Sought is a crystal among 11 crystals that contain zinc whose transverse speed of sound is 2.348 km/s (within 0.030 km/s). Candidates are calculated one after the other with PET-OMAD-S, using UPET 0.3.1. The mean nearest-neighbour distance of each candidate, known from earlier calculations, is listed in the table below.

| candidate | mean nearest-neighbour distance (Å) |
|---|---|
| ZnCd3Te4 (P-43m) | 2.711 |
| ZnHgSiS4 (I-4) | 2.230 |
| MgZnCd2S4 (P3m1) | 2.419 |
| Zn3Cd3TeS5 (P3m1) | 2.397 |
| Zn6Te2SeS3 (P31m) | 2.386 |
| ZnWO4 (P2/c) | 1.877 |
| ZnGeN2 (R-3m) | 2.077 |
| LiZnPt2 (P4/mmm) | 2.563 |
| ZnCd3TeSe3 (R3m) | 2.552 |
| ZnBe2Cd3Se5S (P3m1) | 2.387 |
| ZnCd3P8 (C222) | 2.316 |

Among crystals that contain zinc, a larger mean nearest-neighbour distance has mostly been found together with a lower transverse speed of sound in earlier results. The choice of the next candidate was guided by this.

1. The first candidate is ZnGeN2, for which 3.768 km/s is obtained.
2. Too high a value is found, so the search moves to a larger mean nearest-neighbour distance. For ZnCd3Te4, with 2.711 Å, 1.663 km/s is obtained.
3. Following a straight line through the last two results, a mean nearest-neighbour distance of about 2.505 Å should fit. ZnCd3TeSe3, with 2.552 Å, is the nearest remaining and gives 1.737 km/s.
4. The value lies below the target, and a candidate with a smaller mean nearest-neighbour distance is taken: ZnCd3P8 (2.316 Å), which gives 2.540 km/s.
5. Fitting a straight line to the last two results gives a mean nearest-neighbour distance of about 2.372 Å. So Zn6Te2SeS3 is next, at 2.386 Å. Its result is 2.340 km/s.

The search is complete at this point. The crystal sought is this one, found after five runs.